We search 12 crystals that contain silicon for an effective hole mass of 0.59 mₑ, within 0.09 mₑ, calculating one candidate after another with PBE as implemented in Quantum ESPRESSO. Each candidate's minimum direct gap has been calculated before, and the values are gathered here.

\begin{tabular}{lr}
\hline
candidate & minimum direct gap (eV) \\
\hline
TiSi2SnO8 (Immm) & 1.93 \\
ZnSiN2 (P3m1) & 0.67 \\
Si9Sn (I-4) & 1.20 \\
Ti2SiN4 (I-42d) & 1.25 \\
LuTaSi2O8 (I-4) & 3.61 \\
SiCO4 (Cc) & 6.55 \\
TiSi4C5 (I-4m2) & 1.05 \\
Zr2TiSiO8 (Cmm2) & 2.21 \\
Si5Ge3 (P-43m) & 0.53 \\
VCoSi (half-Heusler) & 1.05 \\
Si7GeSn2 (Cm) & 0.54 \\
Si11Ge (P-4m2) & 0.66 \\
\hline
\end{tabular}

Looking at earlier results for crystals that contain silicon, a larger minimum direct gap usually comes with a larger effective hole mass. The search makes use of this.

Our first calculation, for SiCO4, yields 4.20 mₑ. Too high, so a smaller minimum direct gap is called for. The next choice is Ti2SiN4, at 1.25 eV, and it yields 1.25 mₑ. The last result is too high, which points to a crystal with a smaller minimum direct gap. For Si5Ge3, with 0.53 eV, we get 0.16 mₑ. From a linear estimate based on the last two results, the target lies at a minimum direct gap of about 0.81 eV. Among those left, ZnSiN2 is nearest (0.67 eV) and gives 0.61 mₑ. This crystal fits the target of 0.59 mₑ, which ends the search.